Calculations with r2SCAN in GPAW 26.7.0 are used to identify which of 12 crystals of three elements reaches a maximum zone-centre phonon frequency without LO shift of 379 cm⁻¹, within 7 cm⁻¹. The candidates are treated one at a time. Previous calculations have established the mean nearest-neighbour distance of all the candidates, which are summarised in the table below.

```
candidate              mean nearest-neighbour distance (Å)
NbAlRu2 (P4/mmm)                                    2.6608
Hg2SeS (P6_3mc)                                     2.6044
Al2RhIr (P4/mmm)                                    2.5936
ZrTaC2 (P4/mmm)                                     2.2780
Al2SbAs (P3m1)                                      2.5333
InAlSb2 (P-4m2)                                     2.7221
In3As2P (I-4m2)                                     2.6047
Al2CoIr (Heusler)                                   2.5355
NaCdSb (Pnma)                                       2.9908
ZrSO (half-Heusler)                                 2.4912
Li2CdGe (Heusler)                                   2.7696
LiMgSn (half-Heusler)                               2.7677
```

In crystals of three elements, as earlier calculations show, a larger mean nearest-neighbour distance mostly coincides with a lower maximum zone-centre phonon frequency without LO shift. The search takes this tendency as its guide.

The first candidate is Al2RhIr, whose maximum zone-centre phonon frequency without LO shift comes out as 425 cm⁻¹. Too high, then. Moving to a larger mean nearest-neighbour distance leads to NbAlRu2 (2.6608 Å), for which the calculation returns 377 cm⁻¹. With this value close to 379 cm⁻¹, the search has found its crystal after two runs.